At what strain along [010] under uniaxial stress does AlGaO3 (C2/m) get a transverse strain of 0.47 %, within 0.08 %? Calculations with PBE in VASP 6.6.1 answer that. Keep in mind that calculations could only be done for -3, -1.5, +1.5 and +3 %.

A first run at -3 % yields 0.84 %. Given that a crystal that is stretched in one direction usually shrinks across it and that the result is too high, -1.5 % is next. That run returned 0.42 %. That matches 0.47 % within tolerance, so the search is done. By interpolation between the runs, the setting for exactly 0.47 % is near -1.68 %.